# Matching a wanted substitution energy within a set of lead-doped crystals

Which of 12 lead-doped crystals has a substitution energy of 4.0 eV, within 0.3 eV? We calculate the substitution energy for one candidate at a time, with PET-OMat-S in UPET.

The table shows the distance to the site's neighbours for each candidate. These values come from earlier calculations.

```
candidate  crystal structure                                                             defect  mean distance to neighbours (Å)
Al                  P6_3/mmc                                         Pb-doped, cell of 36 atoms                           2.9870
MgAl4                    P-1                                         Pb-doped, cell of 35 atoms                           3.0551
AlAgTe2                  R3m                                         Pb-doped, cell of 28 atoms                           3.1532
TiTaAl2                 C2/m                                         Pb-doped, cell of 36 atoms                           2.9408
MnAl12                  Im-3                                         Pb-doped, cell of 26 atoms                           2.9442
Ti6CN5                  Cmmm                                         Pb-doped, cell of 24 atoms                           2.3588
TaNb2C3                P-3m1                                         Pb-doped, cell of 24 atoms                           2.3672
LiZnP           half-Heusler                                         Pb-doped, cell of 48 atoms                           2.7375
Cu3AsS4               Pmn2_1                                         Pb-doped, cell of 32 atoms                           2.8279
RuSbAs                Pmn2_1  Pb-doped, −1% biaxial strain in the (010) plane, cell of 24 atoms                           2.7311
LiHS                    Ama2                                         Pb-doped, cell of 48 atoms                           2.8817
Ti2Br3Cl3                  –                                  Pb-doped, sheet, cell of 32 atoms                           2.9213
```

Earlier results hold a useful hint for lead-doped crystals. Those with a larger distance to the site's neighbours tend to have a lower substitution energy. So the distance to the site's neighbours guides the search. We start with Pb-doped MnAl12. The result is 1.7 eV. The value is below the target. Next comes Pb-doped LiZnP, whose distance to the site's neighbours is smaller at 2.7375 Å. The result is 3.9 eV. This is the crystal we want. It took two runs to find it.